The task was to find the biaxial strain in the (0001) plane that brought the volume per atom of HfSe2 (CdI2 type) to 23.0 Å³, within 0.1 Å³. Each run was a PBE+D3(BJ) calculation done in GPAW. We restricted ourselves to -3, -2, -1 and 0 %, because no calculations could be carried out at any other setting.

Our first run was at 0 %. It gave 24.2 Å³. We were too high at this stage. Since stretching a crystal usually gives it more volume, we moved to -1 %, on the side that should correct this. That run gave 23.8 Å³. We drew a straight line through the last two results. It crossed the target at about -3.0 %, so we ran the nearest available setting, -3 %, and got 23.0 Å³. Since this was close enough to the target of 23.0 Å³, no further runs were needed.